Biaxial strain in the (001) plane required for a target volume per atom in La4Ni3O10 (I4/mmm)

Calculations with PBEsol, carried out in VASP, were used to determine the biaxial strain in the (001) plane at which the volume per atom of La4Ni3O10 (I4/mmm) equals 11.74 Å³ within 0.02 Å³. The search is restricted to the computed settings, namely -1.6, -0.8, 0, +0.8 and +1.6 %.

At 0 %, the initial calculation yields 11.65 Å³.

As stretching a crystal usually gives it more volume, and the value obtained so far was too low, the search continued with +0.8 %. The result was 11.74 Å³.

With this result the target of 11.74 Å³ is met within the tolerance, and the search ends.